We search among 9 crystals that contain tungsten for one with a Fermi velocity of 8.1 ×10⁵ m/s. A difference of 0.1 ×10⁵ m/s is allowed. Each candidate is calculated in turn with SCAN in GPAW 26.7.0. Earlier calculations give the mean nearest-neighbour distance of each candidate. The table below lists them.

| candidate | structure | mean nearest-neighbour distance (Å) |
|---|---|---|
| WP | WC type | 2.4471 |
| TiTaW2 | Pmmm | 2.7172 |
| WMo | Cmmm | 2.7196 |
| WMo | CsCl type | 2.7241 |
| WMo | R-3m | 2.6903 |
| TaW2Mo | Pmmm | 2.7397 |
| WAs | I4_1md | 2.5361 |
| TaVW2 | Pmmm | 2.7160 |
| WC | zinc blende | 2.0163 |

For crystals that contain tungsten, earlier results link mean nearest-neighbour distance and Fermi velocity. Where the mean nearest-neighbour distance is larger, the Fermi velocity is mostly higher too. This helps us pick candidates.

Our first choice is WAs. The calculated Fermi velocity is 4.6 ×10⁵ m/s.

This lies below the target. So we move to a larger mean nearest-neighbour distance. TaW2Mo has 2.7397 Å and gives 8.1 ×10⁵ m/s.

So this is the crystal we were looking for.